### Density of Zn4Si3GeN8 (P-4) and the biaxial strain in the (110) plane required for a given value

This entry determines, by calculations with r2SCAN in VASP, the biaxial strain in the (110) plane that brings the density of Zn4Si3GeN8 (P-4) to 5.29 g/cm³ within 0.01 g/cm³. Only the settings -0.8, 0, +0.8 and +1.6 % may be used for the runs.

A first run at +0.8 % gives 5.18 g/cm³. Given that stretching a crystal usually lowers its density, a value that is too low points towards −0.8 %. The run at that setting gives 5.29 g/cm³. That result lies within the tolerance, and the search is complete.